### Searching crystals of four elements for the desired formation energy

Among 12 crystals of four elements, the one with a formation energy of −2.19 eV/atom, within 0.08 eV/atom, was sought by calculating one candidate after another with PBEsol in VASP.

The table below lists the volume per atom of each candidate, as known from earlier calculations.

\begin{tabular}{lrr}
\hline
candidate & structure & volume per atom (Å³) \\
\hline
CdCu2SiSe4 & I-42m & 22.003 \\
ScAl2InAs4 & I4/mmm & 20.067 \\
Pt2Sb2PCl & P2\_1 & 20.127 \\
Mg3CdCu4O8 & Pm & 11.963 \\
ZrHfV2Re2 & Imm2 & 16.361 \\
Ga5InAs3P3 & Cm & 22.199 \\
In4Te2SeS & I-4m2 & 26.353 \\
HfTiV2O8 & Pmmm & 10.579 \\
TaIn2SbO8 & Cm & 12.843 \\
YSc3AlN5 & Imm2 & 11.366 \\
CdHg2SeS2 & Cmc2\_1 & 26.400 \\
NaLiFe2F6 & Amm2 & 10.667 \\
\hline
\end{tabular}

For crystals of four elements, previous results indicate that the formation energy is mostly higher when the volume per atom is larger, and the search made use of this.

Starting with CdCu2SiSe4, the calculation yields −0.37 eV/atom. To bring the value down, the search moves to a smaller volume per atom and takes HfTiV2O8 (10.579 Å³), which gives −2.84 eV/atom. From a straight line through the last two results, the target should lie at a volume per atom of about 13.585 Å³. Among the remaining crystals, TaIn2SbO8, at 12.843 Å³, is closest and gives −1.88 eV/atom. Drawing a straight line through the last two points gives a volume per atom of roughly 12.112 Å³ for the target, and the nearest remaining candidate, Mg3CdCu4O8 (11.963 Å³), yields −1.32 eV/atom. Contrary to the rule of thumb, Mg3CdCu4O8 takes the value further from the target, which shows that the volume per atom does not decide everything, and the search continues. Since the result lies above the target, the next candidate has a smaller volume per atom. It is NaLiFe2F6, at 10.667 Å³, and it gives −2.22 eV/atom. This is the crystal the search was looking for, so no further candidates were examined.